This report tracks a search for the biaxial strain in the (010) plane that brings the in-plane stress of AlGaIn4Sb4As2 (Cm) to 0.499 GPa within 0.090 GPa, using PET-MAD-S 1.6 in UPET 0.3.1. At present, runs can be done only at -1, -0.5, +0.5 and +1 %.

Starting at +1 % gives 0.952 GPa. It is known that more stretching needs more tensile stress. With the value too high, the next setting is -0.5 %, and it gives -0.447 GPa. A straight line through the last two runs reaches the target at about +0.51 %. The nearest available setting, +0.5 %, gives 0.493 GPa. The result meets the target of 0.499 GPa within tolerance, and the search is complete.

Runs to date, in order of execution:

| strain (%) | in-plane stress (GPa) |
|---|---|
| 1 | 0.952 |
| -0.5 | -0.447 |
| 0.5 | 0.493 |